Let us find, among 10 crystals of four elements, one whose maximum zone-centre phonon frequency without LO shift is 358 cm⁻¹ within 20 cm⁻¹. We calculate the candidates one by one with PET-MAD-S 1.6 in UPET 0.3.1.

We start from the volume per atom of the candidates, which earlier calculations provide:

| candidate | structure | volume per atom (Å³) |
|---|---|---|
| La2TiMoN4 | P-6m2 | 12.9 |
| TiTa2CN2 | Amm2 | 11.4 |
| Ba2ZrTiO6 | P4/mmm | 13.8 |
| CsLaTeSe | Pmm2 | 52.6 |
| LuAlGa2S6 | R3 | 19.3 |
| MgCu2SnTe4 | I-4 | 30.0 |
| Sc3Al2BN6 | Amm2 | 11.2 |
| BaLiGaF6 | P312 | 14.5 |
| HfTiMo2N4 | P2/m | 10.4 |
| Y6ScAlN8 | P2/m | 13.5 |

For crystals of four elements, earlier results show the volume per atom and the maximum zone-centre phonon frequency without LO shift mostly moving in opposite directions, so a larger volume per atom suggests a lower maximum zone-centre phonon frequency without LO shift. That guides our choice. Our first calculation is for TiTa2CN2, and it gives a maximum zone-centre phonon frequency without LO shift of 760 cm⁻¹. Too high a result points to a larger volume per atom, and MgCu2SnTe4, at 30.0 Å³, is calculated next, yielding 257 cm⁻¹. This is too low, so a crystal with a smaller volume per atom is chosen next: LuAlGa2S6, with a volume per atom of 19.3 Å³. It gives 367 cm⁻¹. That matches the target of 358 cm⁻¹, so the search ends with this crystal.